### Locating a wanted density of states near the Fermi level among films with (001) faces that contain carbon

For 10 films with (001) faces that contain carbon I look for a density of states near the Fermi level of 0.15 states/eV per atom, allowing 0.02 states/eV per atom. The density of states near the Fermi level is calculated in GPAW with PBEsol, one candidate after another. The following table collects the mean nearest-neighbour distances of the candidates, taken from earlier calculations.

| candidate | crystal structure | film | mean nearest-neighbour distance (Å) |
|---|---|---|---|
| ZrHf2C3(001) | Immm | 14.7 Å | 2.2626 |
| HfC(001) | – | 12 Å, Hf at the surface | 2.2652 |
| WMoC(001) | P2_1/c | 9.1 Å | 2.0679 |
| VC(001) | rock salt | 16.5 Å | 2.0225 |
| Hf3W2C5(001) | – | 12 Å, W at the surface | 2.1599 |
| WC(001) | Cmcm | 7.4 Å | 2.0409 |
| HfTa2C3(001) | Cmcm | 6.7 Å | 2.1738 |
| Mo2C(001) | Pbcn | 10.4 Å | 2.0702 |
| SnC(001) | Pnnm | 7.1 Å | 1.8115 |
| Hf2NbC3(001) | – | 14 Å, Nb at the surface | 2.1939 |

The choice is guided by a trend seen earlier for films with (001) faces that contain carbon. Where the mean nearest-neighbour distance is larger, the density of states near the Fermi level is mostly lower. Beginning with Mo2C(001), I get 0.73 states/eV per atom. The value exceeds the target. Next comes HfC(001), with a larger mean nearest-neighbour distance of 2.2652 Å, and it gives 0.15 states/eV per atom. This crystal fits 0.15 states/eV per atom, and it ends the search after two runs.